**Tuning the density of WMoSe2S2 (P3m1) by biaxial strain in the (0001) plane**

Using GFN1-xTB in tblite 0.8.0, I searched for the biaxial strain in the (0001) plane at which WMoSe2S2 (P3m1) has a density of 7.26 g/cm³, within 0.03 g/cm³. I can only run the calculation at the following settings: 0, +1.5, +3 and +4.5 %.

My first run was at 0 %, and the result is 7.67 g/cm³.
So far the value is too high. Since stretching a crystal usually lowers its density, I moved to +3 %, which gives 7.28 g/cm³.
The result meets the target of 7.26 g/cm³ within the tolerance, so the search ends after two runs.